### Density across crystals of space group P4mm that contain platinum: searching for a target value

Out of 9 crystals of space group P4mm that contain platinum, the goal is one with a density of 13.3 g/cm³, within 0.2 g/cm³. Candidates are calculated one after another with MACE-MPA-0 in MACE.

The mean atomic mass of each candidate, known in advance, is listed here.

| candidate | mean atomic mass (u) |
|---|---|
| Al7NiPt2Ru4 | 74.43 |
| Ti2ZnPt | 89.05 |
| Hf2ZnPt | 154.36 |
| MnCo2Ni2Pt3 | 109.43 |
| Zr2ZnPt | 110.73 |
| Au3Pt3Mo2 | 171.01 |
| Fe3CoNiPt | 80.04 |
| Co3Cu3Pt2 | 94.70 |
| Hf2Pt3Rh3B2 | 127.26 |

A rule of thumb from earlier work on crystals of space group P4mm that contain platinum: where the mean atomic mass is higher, the density is mostly higher. This guides the choice here.

For Ti2ZnPt, the first one tried, the density is 9.5 g/cm³. That is too low, so the next candidate should have a higher mean atomic mass: Hf2Pt3Rh3B2, with 127.26 u. It gives 14.1 g/cm³. Fitting a straight line to the last two results gives a mean atomic mass of about 120.61 u. The remaining candidate closest to that is Zr2ZnPt (110.73 u), and it comes out at 9.8 g/cm³. Here is where things stand after three runs: no match. The rule we searched by, together with what the runs gave, puts the mean atomic mass of the wanted crystal somewhere from 110.73 u to 127.26 u. None of the remaining untried candidates sits in that range. Of everything computed, Hf2Pt3Rh3B2 came nearest, with 14.1 g/cm³.